Calculations with r2SCAN+SOC, performed with the unnamed plane-wave code, are used to establish at which biaxial strain in the (100) plane the volume per atom of YB3O6 (Ibam) comes to 9.48 Å³ within 0.03 Å³. The settings open to calculation are restricted to -2.4, -1.2, 0, +1.2 and +2.4 %.

At 0 %, the first run yields 9.79 Å³. Because the current result is too high and stretching a crystal usually gives it more volume, the search proceeds to -2.4 %. The value found there is 9.49 Å³. This is within the tolerance, and the search ends.